Target maximum gap near the Fermi level: a search across point defects in crystals that contain sulfur

I looked for a crystal among 10 point defects in crystals that contain sulfur with a maximum gap near the Fermi level of 0.325 eV, within 0.020 eV, calculating the maximum gap near the Fermi level for one candidate at a time with GFN1-xTB in tblite. For reference, the candidates and their change in volume per atom, known from earlier calculations, are:

```
candidate  crystal structure                                            defect  change in volume (%)
W4Se5S3                   Cm                        As-doped, cell of 24 atoms                -2.807
W3MoSe3S5                 Cm                        As-doped, cell of 24 atoms                -2.861
Mo4Se5S3                  Pm                                            20% As                -6.395
WMoSeS3                 P3m1                        Cr-doped, cell of 24 atoms                -2.689
WSeS                    P3m1                                            25% As                -3.917
MoSeS                    R3m  11.1% Cl, −3% biaxial strain in the (0001) plane                 1.413
W4SeS7                  P3m1                         P-doped, cell of 48 atoms                -0.799
WMo3Se6S2                 Cm                        Cr-doped, cell of 24 atoms                -2.930
WMoSe3S                   Cm                         P-doped, cell of 24 atoms                -1.035
Mo3TeSe4S                 Cm                        Sb-doped, cell of 27 atoms                -2.240
```

For point defects in crystals that contain sulfur, earlier calculations show that the maximum gap near the Fermi level mostly rises with the change in volume per atom: a larger change in volume per atom usually comes with a larger maximum gap near the Fermi level. This guided my choice.

The maximum gap near the Fermi level of As-doped W4Se5S3, the first candidate, is 0.746 eV.

To bring the result down, I turned to Mo4Se5S3 with 20% As, which has a smaller change in volume per atom of -6.395 %. Its result is 0.314 eV.

For Mo4Se5S3 with 20% As, I obtain 0.314 eV, which satisfies the target after two runs.